Pressure as a control on the minimum optical phonon frequency of Sb2Te3 (R-3m)

The task was to find the pressure that brought the minimum optical phonon frequency of Sb2Te3 (R-3m) to 64.0 cm⁻¹, within 1.0 cm⁻¹. Calculations were done with PBE+D3 in CP2K 2026.2. The search was limited to the settings for which runs were possible, namely 0, 2, 4 and 8 GPa.

The first run, at 0 GPa, gave 50.8 cm⁻¹.

Because the first run, at an extreme setting, already gave a value that was too low, the search could only move in one direction. 2 GPa came next and gave 57.7 cm⁻¹.

A linear estimate from the last two runs put the target near 3.8 GPa, so we ran at 4 GPa, the closest setting available. It gave 63.6 cm⁻¹.

This was within the tolerance, and the search ended after three runs.